AgSn3 (Cu3Au type): the shear strain between [001] and [110] that gives a chosen Fermi velocity

For AgSn3 (Cu3Au type), the shear strain between [001] and [110] is sought at which the Fermi velocity equals 8.20 ×10⁵ m/s to within 0.02 ×10⁵ m/s. The runs use PBE in VASP. Calculations can be done at 0, +1.5, +3 and +4.5 % and at no other setting.

Starting at 0 %, the result is 8.25 ×10⁵ m/s. A value that is too high at the outermost setting leaves a single direction open. The search therefore continues with +1.5 % and obtains 8.20 ×10⁵ m/s. This is within the tolerance, and the search ends.